### The pressure at which InCuO2 (P4mm) reaches a target lattice parameter c

The aim is to find the pressure at which the lattice parameter c of InCuO2 (P4mm) reaches 3.03 Å, to within 0.02 Å. The lattice parameter c is calculated with PBE in GPAW 26.7.0. Calculations are available only at the following settings: 4, 8, 12 and 16 GPa.

The first setting tried is 8 GPa, and the value there is 2.98 Å. As the result to date is too low, and because pressure usually shortens the lattice parameters, the search moves to 4 GPa. This gives 3.10 Å. No setting meets the tolerance. The neighbouring settings 4 GPa and 8 GPa give results on either side of the target of 3.03 Å, but neither is close enough. The nearer is 8 GPa, at 2.98 Å, and linear interpolation between the two places the target at about 6.3 GPa.